I want to know at which biaxial strain in the (001) plane the density of TaNbAs2 (Imm2) reaches 10.228 g/cm³, within 0.009 g/cm³. I answer this with PBEsol calculations in VASP 6.6.1. The available runs cover -1, -0.5, 0, +0.5 and +1 % and nothing in between.

I start at 0 % and get 10.272 g/cm³. With the value too high, I used what is known from physics: stretching a crystal usually lowers its density. That pointed me to +0.5 %, and the run gave 10.232 g/cm³. This lies close enough to the target of 10.228 g/cm³, and I stopped after two runs.